One candidate at a time, the volume per atom of 13 crystals of two elements is calculated with BLYP in VASP until one comes to 35.6 Å³ within 1.0 Å³.

Each candidate's mean atomic mass is known in advance:

```
candidate    structure  mean atomic mass (u)
MgSi            P4/mmm                  26.2
TiB2            P6/mmm                  23.2
NbTe           WC type                 110.3
MgS           wurtzite                  28.2
BaS          rock salt                  84.7
PbS            WC type                 119.6
WSi2            I4/mmm                  80.0
TlBi2           P6/mmm                 207.4
GaN           wurtzite                  41.9
BeS        zinc blende                  20.5
CoO               R-3m                  37.5
ZnS             P6_3mc                  48.7
CoO            WC type                  37.5
```

Earlier results suggest that, within crystals of two elements, the volume per atom is mostly larger where the mean atomic mass is higher. This informs the next choice.

First comes MgS. Its volume per atom is 23.7 Å³. Too low, so the search moves to a higher mean atomic mass and takes BaS, with 84.7 u. The result is 35.4 Å³. The result is close enough to the target, and the search among crystals stops here.